This part asks at which biaxial strain in the (001) plane the maximum zone-centre phonon frequency without LO shift of Al3InP4 (P-43m) comes to 427 cm⁻¹, with a tolerance of 1 cm⁻¹. To answer this, calculations were run with PBEsol in VASP. It should be kept in mind that runs are possible only at -0.5, 0, +0.5 and +1 %.

At 0 %, the first calculation gives 423 cm⁻¹.

The result lies below the target, but with only one run it is not clear which way to move. A second run at +1 % gives 418 cm⁻¹.

From the last two runs, a straight line would reach the target near -0.80 %. Since the nearest available setting is -0.5 %, the next run uses it and gives 427 cm⁻¹.

Since this lies within the tolerance, no further runs are needed.